Of 10 crystals of four elements, which reaches a band gap of 1.11 eV, within 0.10 eV? Calculations with HSE06@PBE in GPAW 26.7.0 answer this, one candidate at a time. All calculations used structures relaxed earlier with PBEsol.

The following table gives the known mean atomic mass of each candidate.

```
candidate,mean atomic mass (u)
Al4Sb2AsP (Pmm2),57
Mg3ZnSi4N8 (P1),23
MgZn3Hg2S6 (Cm),68
Mg4Te2SeS (P-42m),58
Mg3CdI2N2 (Cmm2),58
AlGa6InO12 (P1),38
Al2GaInSb4 (Pmm2),91
Al4GaAs2P3 (P1),42
Cd5TeSe2S2 (Imm2),91
Ba2CdHgO4 (Pmn2_1),81
```

The choice is guided by earlier results for crystals of four elements: a higher mean atomic mass usually comes with a smaller band gap. Starting with Al4Sb2AsP gives a band gap of 1.26 eV. This is too high, so the next candidate has a higher mean atomic mass: Mg4Te2SeS, with 58 u. It gives 2.54 eV. The result for Mg4Te2SeS moved away from the target, against the rule of thumb, so mean atomic mass is not all that counts. Since that is too high, Ba2CdHgO4, with a higher mean atomic mass of 81 u, is next. Result: 1.74 eV. Too high. Next is a crystal with a higher mean atomic mass: Al2GaInSb4, at 91 u. It gives 1.09 eV. The result is within the tolerance. This crystal is the one sought, found after four runs.